### Volume per atom of Rh (fcc) tuned by share of Rh replaced by Cu

Task: find the share of Rh replaced by Cu at which the volume per atom of Rh (fcc) reached 12.68 Å³, within 0.07 Å³. Calculations were run with PBE in GPAW. We could run the calculations at 0, 25, 50 and 75 %, and at no other settings.

First run at 25 %: 13.78 Å³.

Too high. With only one point the direction was not known, so a second run followed at 75 %, giving 12.72 Å³. That met the target within the tolerance. The search was closed after two runs.